# Screening of crystals that contain bismuth for a given volume per atom

Which of 8 crystals that contain bismuth has a volume per atom of 15.446 Å³, within 0.700 Å³? Volume per atom is calculated for one candidate at a time with PET-OMat-S in UPET 0.3.1. Known values of mean atomic mass for all candidates:

```
candidate          structure  mean atomic mass (u)
Ge2Bi2Te4S                Cm                   123
V3Bi3N8                   Pm                    64
InBi             zinc blende                   162
YFeBi2O6                  R3                    66
K3Ag3Bi2               P-6m2                   107
LaFeBi2O6                 R3                    71
Sr2Mg3CdBi2Sb2            Cm                   102
LiCuBi          half-Heusler                    93
```

Among crystals that contain bismuth, a higher mean atomic mass has mostly gone with a larger volume per atom in earlier results, and the search uses this.

1. First calculated: InBi, with a volume per atom of 40.414 Å³.
2. This is too high, so a crystal with a lower mean atomic mass is next: LaFeBi2O6, with 71 u. It gives 15.379 Å³.

This is the crystal being searched for, and the search ends.